Here the candidates are 9 antimony-doped crystals, and the target is a maximum gap near the Fermi level of 0.991 eV within 0.060 eV. We compute it with PBE in GPAW for one crystal at a time.

Earlier calculations give the distance to the site's neighbours of each candidate, as listed in the table below.

```
candidate  crystal structure                      defect  mean distance to neighbours (Å)
CdSnF6                   R-3  Sb-doped, cell of 32 atoms                           2.0373
Si5GeN8                 R-3m  Sb-doped, cell of 28 atoms                           2.0708
SiSnC2                  P3m1  Sb-doped, cell of 32 atoms                           2.1008
TiSiC2                  P3m1  Sb-doped, cell of 32 atoms                           2.1103
Na3PSe4              P-42_1c  Sb-doped, cell of 32 atoms                           2.5083
Si5Ge                   P2/m  Sb-doped, cell of 24 atoms                           2.5863
Sr2SeS                P4/mmm  Sb-doped, cell of 32 atoms                           3.1984
SiGe             zinc blende  Sb-doped, cell of 32 atoms                           2.6603
TiMnO3                   R-3  Sb-doped, cell of 40 atoms                           2.1448
```

For antimony-doped crystals, earlier results suggest a simple rule: a larger distance to the site's neighbours usually means a smaller maximum gap near the Fermi level. We let this rule steer the search.

The first calculation, for Sb-doped Si5GeN8, gives 1.891 eV.

That is too high, so the next candidate has a larger distance to the site's neighbours: Sb-doped Na3PSe4, with 2.5083 Å. It gives 0.987 eV.

This crystal matches the target of 0.991 eV, and the search ends after two runs.